Finding the strain along [001] under uniaxial stress that gives Cs4NaLiSb2Cl12 (I4/mmm) a set mean nearest-neighbour distance

The strain along [001] under uniaxial stress is sought at which the mean nearest-neighbour distance of Cs4NaLiSb2Cl12 (I4/mmm) comes to 2.811 Å (tolerance 0.001 Å). Method: PBEsol in Quantum ESPRESSO. The calculations can be run at -3, -2, -1 and 0 % and at no other setting.

Start at 0 %, which gives 2.819 Å.

So far the value is too high, and stretching a crystal usually moves its atoms apart. This points to -1 %, giving 2.812 Å.

The target of 2.811 Å is met within the tolerance, and the search stops here.